This section looks among 12 crystals of space group Pmn2_1 for one whose band gap lies within 0.200 eV of 1.181 eV. Each candidate was calculated in turn with r2SCAN in VASP.

Earlier calculations give the mean nearest-neighbour distance for every candidate, as shown below.

| candidate | mean nearest-neighbour distance (Å) |
|---|---|
| AlInP2 | 2.41 |
| Mo2SiC | 2.18 |
| CuAg2Sn | 2.83 |
| TiPtSiGe | 2.55 |
| TiSiO4 | 1.82 |
| CdAg2GeS4 | 2.34 |
| BeSiN2 | 1.71 |
| Ag3Au3Sn2 | 2.89 |
| AlInSbAs | 2.57 |
| InPd2Ge | 2.58 |
| Cs3KP2O6F2 | 1.94 |
| SnSiO4 | 1.86 |

Among crystals of space group Pmn2_1, a larger mean nearest-neighbour distance has mostly gone with a smaller band gap in earlier results. This guided the choice of candidates.

A first calculation for Cs3KP2O6F2 gave 5.383 eV.

The value was too high. CuAg2Sn has a larger mean nearest-neighbour distance (2.83 Å) and gave 0.000 eV.

A straight line through the last two results put the target at a mean nearest-neighbour distance of about 2.63 Å. Of the remaining candidates, InPd2Ge came nearest (2.58 Å) and gave 0.000 eV.

This is too low, so I turned to a crystal with a smaller mean nearest-neighbour distance: CdAg2GeS4, whose mean nearest-neighbour distance is 2.34 Å. It gave 1.055 eV.

With this result inside the tolerance, this crystal is the one sought, found after four runs.